**Finding the pressure that gives Ge3SnS4 (Pmmm) a target lattice parameter a**

I look for the pressure that gives Ge3SnS4 (Pmmm) a lattice parameter a of 3.801 Å, within 0.001 Å. Method: LDA, run in CP2K 2026.2. I have no settings other than 0, 0.5, 1 and 1.5 GPa to work with.

I begin with 0 GPa and get 3.810 Å.

I need to correct a value that is too high. Given that pressure usually shortens the lattice parameters, the setting to try is 0.5 GPa. It yields 3.801 Å.

This is close enough to 3.801 Å. The search ends after two runs.